To find the thickness of a film with (100) faces that brings the surface energy of HfVSi (P4/nmm) to 2.709 J/m², within a tolerance of 0.004 J/m², a sequence of r2SCAN calculations was run with VASP. Calculations are available only at 3.6, 5.4, 7.2 and 9.1 Å, so the answer has to be drawn from these settings.

The search begins at 9.1 Å, where the result is 2.796 J/m².
A value that is too high at the very end of the range leaves only the settings on one side to be tried, and the search accordingly moved to 7.2 Å, where the result was 2.780 J/m².
Continuing in the same direction, the next run at 5.4 Å returns 2.765 J/m².
The last step went in the right direction but not far enough, so the next run is made further on, at 3.6 Å, giving 2.709 J/m².
Since this meets the target of 2.709 J/m² within the tolerance, the search ended here, having required four runs in all.